Volume per atom of MgZn4CdO6 (Cm) as a function of strain along [100] under uniaxial stress

The task is to find the strain along [100] under uniaxial stress at which the volume per atom of MgZn4CdO6 (Cm) reaches 12.815 Å³, within 0.005 Å³. MACE-MPA-0+D3(BJ) calculations in MACE 0.3.16 provide the answer. The setup permits calculations at -1.5, -0.75, 0, +0.75 and +1.5 % and at no other settings.

Starting at -0.75 %, the result is 12.743 Å³. The current result is too low, and stretching a crystal usually gives it more volume. The search therefore tries 0 % next and obtains 12.768 Å³.

A straight line through the last two runs reaches the target at about +1.41 %. The nearest available setting is +1.5 %, which gives 12.817 Å³. This lies within the tolerance around the target of 12.815 Å³, so the search stops after three runs.